The task is to pick, from 9 films that contain lead, the one whose ionisation energy is 4.85 eV within 0.01 eV. We work through the candidates one by one, using HSE03 in VASP 6.6.1. Before these calculations, the crystal structures had been relaxed with a different method, PBE.

Earlier calculations give the band gap for every candidate, as shown in the following table.

```
candidate,crystal structure,film,band gap (eV)
SnPbSe2(11-20),R-3m,8.7 Å,1.24
Pb2SeS(11-20),R-3m,4.3 Å,2.13
SnPbSeS(11-20),R3m,4.3 Å,1.79
GePbSe2(110),P4/mmm,11.9 Å,1.23
Pb3Te2S(10-10),P-3m1,15.6 Å,0.86
Pb3TeSe2(100),Immm,12.8 Å,1.38
SnPb2TeS2(11-20),P3m1,8.7 Å,1.32
Pb5TeS4(11-20),R-3m,8.6 Å,1.71
Mg4SnPb(110),–,"10 Å, Sn at the surface",0.25
```

Among films that contain lead, earlier results show that the ionisation energy is mostly higher when the band gap is larger. This guides our choice of candidate.

To begin, we take SnPbSe2(11-20), which gives 4.82 eV. We are below the target, so we go to SnPb2TeS2(11-20), whose band gap of 1.32 eV is larger. This gives 4.70 eV. This is a reminder that a rule of thumb can fail: SnPb2TeS2(11-20) took us further from the target. The band gap is not the only factor, so we keep searching. Since the value falls short, we look for a larger band gap. Pb3TeSe2(100) has 1.38 eV, and its result is 4.84 eV. This lies within the tolerance, so the search ends with this crystal.